Finding the shear strain between [11-20] and [1-100] that gives MgTe (wurtzite) a chosen band gap

For MgTe (wurtzite), we search for the shear strain between [11-20] and [1-100] that gives a band gap of 3.188 eV within 0.005 eV. The calculations use HSE06 in VASP 6.6.1. For the structures, we rely on a prior relaxation with r2SCAN. The available settings are 0, +1.5, +3 and +4.5 %, and no others.

A first calculation at 0 % gives 3.295 eV. A first result above the target at the outermost setting leaves only one direction open. The search therefore turns to +3 % and finds 3.231 eV.

A straight line through the two latest results crosses the target near +5.0 %. We therefore calculate at +4.5 %, the nearest setting, and get 3.190 eV. The result meets the target within the tolerance, and the search stops after three runs.

The following table summarises all of these runs in the sequence in which they are carried out.

| strain (%) | band gap (eV) |
|---|---|
| 0 | 3.295 |
| 3 | 3.231 |
| 4.5 | 3.190 |